### Screening crystals that contain oxygen by density

The target is a density of 5.14 g/cm³, within 0.10 g/cm³, among 10 crystals that contain oxygen. Each candidate's density is calculated in turn with PET-OMAD-S in UPET.

The table gives the known mean atomic mass of each candidate.

```
candidate,structure,mean atomic mass (u)
NaLiTaNbO6,C2,40.0
ReW2TeO12,Pmmm,54.6
NbWO5,I4mm,51.0
BaSrO2,P-6m2,64.2
Sr3CaZn2W2O12,P1,49.7
Re2MoO9,Cmmm,51.0
Ag2W3O9,P-3m1,65.1
TiWO5,Pmm2,44.5
NiAu2O4,I4_1/a,73.8
MgZn4O5,R3m,36.6
```

For crystals that contain oxygen, earlier results show a higher density mostly in those with a higher mean atomic mass. The search follows this. I started with Ag2W3O9. Its density comes out as 8.73 g/cm³. That is too high, so the next candidate has a lower mean atomic mass: TiWO5, at 44.5 u. It gives 5.68 g/cm³. A straight line through the last two results puts the target at a mean atomic mass of about 40.9 u. Of those left, NaLiTaNbO6 comes nearest (40.0 u), and it gives 5.13 g/cm³. This crystal is the one being sought, so the search ends after three runs.